### Pressure as a means of setting the Drude plasma energy of TiRu (CsCl type)

The question addressed here is what pressure gives TiRu (CsCl type) a Drude plasma energy of 4.781 eV, within 0.007 eV. It is answered by a sequence of PBE calculations in VASP 6.6.1. Calculations are available only at the following settings: 0, 1.5, 3 and 4.5 GPa.

Starting at 0 GPa, the value obtained is 4.735 eV. At the extreme setting used first, the value was too low. This leaves only the settings on one side to be tried. The run at 3 GPa gives 4.826 eV. A straight line through the last two runs reaches the target at about 1.5 GPa. The nearest available setting is 1.5 GPa, which gives 4.780 eV. With this result inside the tolerance, the search is complete after three runs.

A complete list of the runs, arranged in the order in which they were made, is given in the table below.

```
pressure (GPa)  Drude plasma energy (eV)
0                                  4.735
3                                  4.826
1.5                                4.780
```